This search concerns 15 bismuth-doped crystals, of which one with a substitution energy within 0.200 eV of 0.932 eV is to be found. Each candidate is evaluated separately in VASP with LDA. The following values of change in volume per atom were taken from earlier calculations on the candidates.

```
candidate   crystal structure                                                               defect  change in volume (%)
HfNbN2                  P-3m1                                           Bi-doped, cell of 32 atoms                   3.1
Sn2TeSe                  R-3m                                           Bi-doped, cell of 28 atoms                   0.3
Zr4CdSnC2               P-6m2                                           Bi-doped, cell of 32 atoms                   0.4
ZnCdTe2                 P-4m2                                           Bi-doped, cell of 32 atoms                   3.1
CdTe              zinc blende                                           Bi-doped, cell of 32 atoms                   2.5
InMo3Se3               P6_3/m                                           Bi-doped, cell of 28 atoms                  −2.1
GeSn3O8                  Immm                                           Bi-doped, cell of 24 atoms                   3.3
AuSn                NiAs type                                           Bi-doped, cell of 32 atoms                   1.0
MoN                  P6_3/mmc                                           Bi-doped, cell of 32 atoms                   3.8
Si5GeN8                   I-4                                           Bi-doped, cell of 28 atoms                   5.9
SrLi2GeS4               I-42m  Bi-doped, +0.8% biaxial strain in the (001) plane, cell of 32 atoms                   2.0
Ag2SiTeO6                  R3                                           Bi-doped, cell of 40 atoms                   2.9
ZrHfTiN3                 P3m1                                           Bi-doped, cell of 24 atoms                   3.7
Ga2InSbAs2               P3m1                                           Bi-doped, cell of 24 atoms                   0.9
PbO                    P6_3mc                                           Bi-doped, cell of 32 atoms                  −0.5
```

Earlier results for bismuth-doped crystals show that those with a larger change in volume per atom mostly have a higher substitution energy. This is used to guide the choice of candidates.

The search begins with Bi-doped HfNbN2, giving 6.516 eV.

Since the value was above the target, Bi-doped PbO was tried next, with a smaller change in volume per atom of −0.5 %. The result was 0.909 eV.

With this result inside the tolerance, the search among the crystals was concluded after two runs.